Finding the pressure that gives ScTaO4 (Cmc2_1) the wanted lattice parameter a

At which pressure does the lattice parameter a of ScTaO4 (Cmc2_1) reach 3.704 Å, within 0.002 Å? To answer this, we ran r2SCAN calculations in VASP. Keep in mind that results exist only at 0, 5, 10 and 15 GPa.

At 0 GPa, the first result is 3.732 Å. So far the result is too high. We know that pressure usually shortens the lattice parameters, so the search moves to 10 GPa. That run gives 3.704 Å. This is close enough to the target of 3.704 Å, and the search ends after two runs.